The question is which of 11 films with (100) faces has an ionisation energy of 5.53 eV, within 0.10 eV. The ionisation energy is calculated with PBEsol+D3(BJ) in SIESTA, one candidate at a time. The band gap for each candidate, from earlier calculations:

| candidate | crystal structure | film | band gap (eV) |
|---|---|---|---|
| La3Ga3S2O7(100) | – | 8 Å, S at the surface | 1.56 |
| La3Ga3Se2O7(100) | – | 8 Å, Se at the surface | 0.94 |
| Si3GeO8(100) | Cmmm | 9.1 Å | 2.74 |
| LaGaO3(100) | – | 8 Å, O at the surface | 2.54 |
| ZnHgF4(100) | Cmmm | 7.0 Å | 2.19 |
| ZnCdO2(100) | Pmn2_1 | 5.1 Å | 1.03 |
| Cd2TeSe(100) | Pmn2_1 | 6.7 Å | 1.93 |
| AlIn2Sb3(100) | I-4m2 | 9.2 Å | 0.69 |
| In2PBr(100) | Pmn2_1 | 4.1 Å | 1.22 |
| ZnO(100) | P4_2/mnm | 5.5 Å | 1.69 |
| Zn3SeS2(100) | Imm2 | 9.6 Å | 2.46 |

Earlier results for films with (100) faces point to a rule that holds for most of them: a larger band gap goes with a higher ionisation energy. The candidates were picked on that basis.

The search begins with Zn3SeS2(100), whose ionisation energy is 6.02 eV. Above the target. Cd2TeSe(100) has a smaller band gap, 1.93 eV, and gives 5.64 eV. The last two results give a linear estimate of about 1.78 eV for the band gap. Among the remaining candidates, ZnO(100) is nearest at 1.69 eV. It gives 5.54 eV. So this crystal is the one that was wanted, and no further candidates need to be checked.